Using PBE in VASP, we calculate the substitution energy of 13 selenium-doped crystals that contain chlorine one by one until a value of 3.0 eV, within 0.1 eV, is found.

For each candidate, the change in volume per atom is already known from earlier calculations, and we list it below.

```
candidate  crystal structure                                                                 defect  change in volume (%)
Cu3TeS3Cl                R3m   Se-doped, +0.8% biaxial strain in the (0001) plane, cell of 32 atoms                 -0.22
Mg2PCl                   R3m                                             Se-doped, cell of 28 atoms                  0.65
Rb3BrCl2               P-6m2                                             Se-doped, cell of 24 atoms                  0.26
CsCl               CsCl type                                             Se-doped, cell of 32 atoms                  1.24
LuBi2ClO4             P4/mmm                                             Se-doped, cell of 32 atoms                 -0.12
BaSrCl2F2               Imma                                             Se-doped, cell of 24 atoms                  1.49
LiCl                wurtzite                                             Se-doped, cell of 36 atoms                  1.65
NaCl               rock salt                                             Se-doped, cell of 32 atoms                  1.73
Na2HCl                  C2/m  Se-doped, +0.5% biaxial strain in the (10-10) plane, cell of 36 atoms                  1.49
CsRbCl2O6                R3m                                             Se-doped, cell of 30 atoms                  1.26
AgCl               rock salt                                             Se-doped, cell of 32 atoms                  1.63
Cs2HfCl6               Fm-3m                                             Se-doped, cell of 36 atoms                  0.84
LaCl3                 P6_3/m                                             Se-doped, cell of 24 atoms                  1.62
```

To guide the choice, we rely on earlier results for selenium-doped crystals that contain chlorine: in these, a larger change in volume per atom is mostly found together with a higher substitution energy.

We begin with Se-doped CsCl, whose substitution energy comes out at 3.2 eV.

Since the value is too high, we choose Se-doped Cs2HfCl6, which has a smaller change in volume per atom of 0.84 %. The calculation yields 3.1 eV.

Since the result falls within the tolerance, the search ends with this crystal.